Which of 12 crystals that contain bismuth has an elastic constant C11 of 156.2 GPa, within 3.0 GPa? We calculate the elastic constant C11 with PBE+D3(BJ) in the unnamed plane-wave code, one candidate at a time.

The following table collects the volume per atom of each candidate from earlier calculations.

```
candidate  structure  volume per atom (Å³)
Bi3Te2S        P-3m1                 31.25
TaBiSe2S2       P3m1                 22.37
BiAsTe2Se        R3m                 28.39
BiSbTe2S         R3m                 29.67
TiBiO3           R-3                 13.54
NaBiSe2         R-3m                 26.08
BiSbSe3          R3m                 27.19
LaBiTe2O      P4/nmm                 28.65
Cd2BiCl          R3m                 34.24
LaBiI2O2        P4mm                 25.08
YBiS2O        P4/nmm                 21.07
LuBiS2O       P4/nmm                 20.67
```

When we look at earlier results for crystals that contain bismuth, a larger volume per atom tends to go with a lower elastic constant C11. That gives us a sensible way to choose. The first candidate is BiAsTe2Se, and its elastic constant C11 comes out as 91.9 GPa. The result is below the target. Following the rule of thumb, we move to a smaller volume per atom and choose LuBiS2O (20.67 Å³), which gives 154.8 GPa. This lies within the tolerance, so the search ends with this crystal.